Among 9 crystals of the CsCl type, we seek one with a Fermi velocity of 12.53 ×10⁵ m/s within 0.40 ×10⁵ m/s. The calculations use rSCAN as implemented in VASP 6.6.1, one candidate at a time. The crystal structures were relaxed beforehand with PBEsol.

For guidance, the known mean atomic mass of each candidate appears below.

| candidate | mean atomic mass (u) |
|---|---|
| NiCu | 61.1 |
| GaIn | 92.3 |
| MnNi | 56.8 |
| SnPb | 163.0 |
| GdZn | 111.3 |
| GdGa | 113.5 |
| NbW | 138.4 |
| TiCo | 53.4 |
| AlCo | 43.0 |

The choice of candidates follows a trend in earlier results for crystals of the CsCl type. There, a higher mean atomic mass mostly comes with a higher Fermi velocity. We compute TiCo first and obtain 4.32 ×10⁵ m/s. This falls short of the target. The next candidate has a higher mean atomic mass. We choose GdGa, with 113.5 u, which yields 5.34 ×10⁵ m/s. The result undershoots. A higher mean atomic mass should help, so we take SnPb (163.0 u). It returns 12.72 ×10⁵ m/s. This crystal is therefore the one sought, and the search ends.